Target minimum direct gap: a search across crystals of space group P4/nmm

This section describes how I searched 11 crystals of space group P4/nmm for a minimum direct gap of 5.16 eV (within 0.10 eV), computing the minimum direct gap for each candidate in turn with HSE06 in VASP 6.6.1. The crystal structures had been relaxed with r2SCAN before these calculations. For all candidates, the mean atomic mass is known beforehand. The values are listed below.

| candidate | mean atomic mass (u) |
|---|---|
| BaMnSbF | 83.3 |
| LaCuSeO | 74.4 |
| Pb2SeS | 131.4 |
| TiPbN2 | 70.8 |
| NaCdSb | 85.7 |
| KLaHfO4 | 60.1 |
| LaCuTeO | 86.5 |
| BaScGeF | 68.5 |
| La2PN | 80.7 |
| SnPbTeSe | 133.1 |
| LaCuSO | 62.6 |

For crystals of space group P4/nmm, earlier calculations show that the minimum direct gap mostly falls as the mean atomic mass rises: a higher mean atomic mass usually comes with a smaller minimum direct gap. This guided my choice.

The first candidate is LaCuSO, whose minimum direct gap comes out as 2.93 eV.

To raise the result, I turned to KLaHfO4, which has a lower mean atomic mass of 60.1 u. Its result is 5.12 eV.

That is within the tolerance of the target, and I stopped the search at this crystal.